## Tuning the mean nearest-neighbour distance of W2MoSi6 (C222) by biaxial strain in the (001) plane

We search for the biaxial strain in the (001) plane at which the mean nearest-neighbour distance of W2MoSi6 (C222) reaches 2.5488 Å within 0.0010 Å, computing each run with PET-OMAD-S in UPET 0.3.1. Runs are possible only at 0, +1, +2 and +3 %, and the search therefore stays within this set.

Starting at 0 %, we find 2.5566 Å. The first run uses the outermost setting and returns a value that is too high, so every remaining candidate lies on one side of it. The next run uses +2 % and gives 2.5414 Å. A linear estimate from the last two runs places the target near +1.0 %. We run at +1 %, the closest setting available, and obtain 2.5488 Å. That meets the tolerance, so no further run is needed.

The table below lists all runs described above, in the order in which we make them.

| strain (%) | mean nearest-neighbour distance (Å) |
|---|---|
| 0 | 2.5566 |
| 2 | 2.5414 |
| 1 | 2.5488 |